This memo reports a search for the strain along [100] under uniaxial stress at which Mn3Ga (I4/mmm) has a mean nearest-neighbour distance of 2.539 Å, to within 0.002 Å. All runs use PET-OMat-S in UPET 0.3.1. Only the following settings can be checked: 0, +1, +2 and +3 %.

A first calculation at 0 % returns 2.564 Å. Run one was made at the end of the range and returned too high a value. That leaves settings on one side only. +2 % comes next and gives 2.539 Å. Since this is within tolerance, the search ends after two runs.